# Finding the share of Si replaced by Ge that gives Si3N4 (Fd-3m) a chosen band gap

The task is to find the share of Si replaced by Ge that brings the band gap of Si3N4 (Fd-3m) to 3.227 eV, within 0.070 eV. Each run is an HSE06@PBE calculation in GPAW. The geometries come from an earlier relaxation with PBE. Runs are available only at 0, 16.7, 66.7, 83.3 and 100 %.

First run: at 0 %, the result is 4.664 eV. The first run used an extreme setting. Its value is too high. Only settings on one side remain. The next run uses 66.7 %. It gives 3.453 eV. Draw a straight line through the last two results. It meets the target near 79 %. We run the nearest setting, 83.3 %, and get 3.255 eV. That result is close enough to the target of 3.227 eV. The search stops here.